The task in this exercise is to find the biaxial strain in the (11-20) plane that brings the volume per atom of Ni4Si3Ge (R3) to 11.37 Å³, to within 0.01 Å³, using PBEsol as implemented in the unnamed code. Calculations are available only at the following settings: -1.5, -1, -0.5 and 0 %.

The first run, at 0 %, gives 11.53 Å³.
So far the result is too high. We know that stretching a crystal usually gives it more volume. Following that, the next run uses -1 % and yields 11.42 Å³.
The linear estimate from the last two runs is about -1.45 %. Taking the nearest setting, -1.5 %, we find 11.37 Å³.
Since this result is within the tolerance of the target, no further run is needed.